This search covers 12 oxygen vacancies and looks for a defect formation energy of 6.150 eV within 0.100 eV, using SevenNet-l3i5 as implemented in SevenNet 0.13.0 for one candidate after another. The table below lists the maximum shift of a host atom of each candidate, taken from earlier calculations.

```
candidate,crystal structure,defect,max. shift of a host atom (Å)
Ba2TiTaO6,P4/mmm,"O vacancy (next to 1 Ta and 1 Ti), cell of 29 atoms",0.1
MgZn4O5,R3m,"O vacancy (site 2 of 5), cell of 29 atoms",0.3
MgZnCdO3,P-3m1,"O vacancy (next to 6 Mg), cell of 47 atoms",0.1
Sr2TiRuO6,I4/m,"O vacancy (site 2 of 2), cell of 29 atoms",0.2
NaLiTaNbO6,C2,"O vacancy (site 3 of 3), cell of 29 atoms",0.3
MgO,wurtzite,"O vacancy, cell of 47 atoms",0.1
Ba2ZrSnO6,P4/mmm,"O vacancy (next to 1 Sn and 1 Zr), cell of 29 atoms",0.3
MgZnO2,Cmmm,"O vacancy (site 2 of 2), cell of 31 atoms",0.2
CaCu2O3,Pmmn,"O vacancy (4-fold site), cell of 23 atoms",0.2
Ti3PbO8,Cmmm,"O vacancy (next to 1 O, 1 Pb and 2 Ti), cell of 23 atoms",0.8
Ti2SnPb3O9,Cmm2,"O vacancy (next to 2 Ti), cell of 29 atoms",0.3
YTaO4,P2/c,"O vacancy (4-fold site), cell of 23 atoms",0.2
```

Earlier results for oxygen vacancies show that those with a larger maximum shift of a host atom mostly have a lower defect formation energy. We use this to guide the choice among the candidates. We start with the O vacancy in NaLiTaNbO6, which gives 5.548 eV. That is too low, so next we take a crystal with a smaller maximum shift of a host atom: the O vacancy in Sr2TiRuO6, whose maximum shift of a host atom is 0.2 Å. It gives 3.699 eV. This goes against our rule of thumb: the O vacancy in Sr2TiRuO6 took us away from the target. So the maximum shift of a host atom is only a rough guide, and the search goes on. Since we fell short, we look for a smaller maximum shift of a host atom. The O vacancy in Ba2TiTaO6, at 0.1 Å, gives 6.216 eV. This is close enough to the target of 6.150 eV, and the search ends with this crystal after three runs.